Using AM05 in VASP, we look for the strain along [0001] under uniaxial stress at which Hg4Te3Se (R3m) reaches a volume per atom of 33.66 Å³, allowing 0.01 Å³ either way. Runs can only be done at the following settings: -0.5, 0, +0.5 and +1 %.

At 0 %, the first calculation gives 33.58 Å³. The value so far is too low. Since stretching a crystal usually gives it more volume, the next setting to try is +0.5 %, and it gives 33.66 Å³. That lands within the tolerance, so we are done after two runs.